Here we search 14 crystals that contain sulfur for one with a maximum zone-centre phonon frequency without LO shift of 173.9 cm⁻¹, with a tolerance of 10.0 cm⁻¹. Each step is a PET-OMat-S calculation in UPET 0.3.1 for a single candidate.

We already have the mean atomic mass for all the candidates, as listed here.

```
candidate   structure  mean atomic mass (u)
CdPb4Te4S         R3m                 148.4
HfTiS4          I-4m2                  59.1
Cd6Te2SeS3       P3m1                  92.1
Hg2TeS           P3m1                 140.2
Hg6Te3Se2S       P3m1                 148.0
La2SnPbS6      P2_1/c                  79.6
Mg3Zn2CdS6       P3m1                  42.4
ZnHgS2         P6_3mc                  82.5
BeHgS2           P3m1                  68.4
Pb5TeS4         I-4m2                 129.2
Zn2BeSeS2        P3m1                  47.1
Mg3Cd3TeS5       P3m1                  58.2
MgCd2HgS4        P3m1                  72.2
Ba2CeWS6       P4/mmm                  79.1
```

A useful pattern from earlier results: among crystals that contain sulfur, a higher mean atomic mass mostly comes with a lower maximum zone-centre phonon frequency without LO shift. We will use this as a guide.

First up is Mg3Zn2CdS6, for which we obtain 386.0 cm⁻¹. The result is above the target. Following the rule of thumb, we move to a higher mean atomic mass and choose Cd6Te2SeS3 (92.1 u), which gives 270.4 cm⁻¹. From a linear estimate through the last two points, the target lay near a mean atomic mass of 133.6 u. The nearest candidate left was Pb5TeS4, with 129.2 u. Its result was 216.0 cm⁻¹. We are above the target, so we go to Hg6Te3Se2S, whose mean atomic mass of 148.0 u is higher. This gives 228.7 cm⁻¹. For Hg6Te3Se2S the value went the wrong way, which the rule of thumb did not predict. This shows the mean atomic mass is only part of the story, and the search continues. To bring the value down toward the target, we try CdPb4Te4S, with a higher mean atomic mass of 148.4 u. The result is 180.6 cm⁻¹. We are now close enough to the target of 173.9 cm⁻¹, and this crystal is the one we wanted.